## Search over biaxial strain in the (0001) plane for a wanted volume per atom of Zn2SeS (P3m1)

The question was at which biaxial strain in the (0001) plane the volume per atom of Zn2SeS (P3m1) reaches 22.2 Å³, within 0.1 Å³. It was answered by calculations with PET-OMat-S in UPET. The answer has to be looked for among -1, 0, +1 and +2 %, since runs are possible at these settings only.

At +2 %, the first run gave 22.5 Å³.

The run so far gave a value that is too high, and stretching a crystal usually gives it more volume. This points towards +1 %, which was run next and gave 22.2 Å³. This agrees with the target of 22.2 Å³ within the tolerance. In total, two runs were made.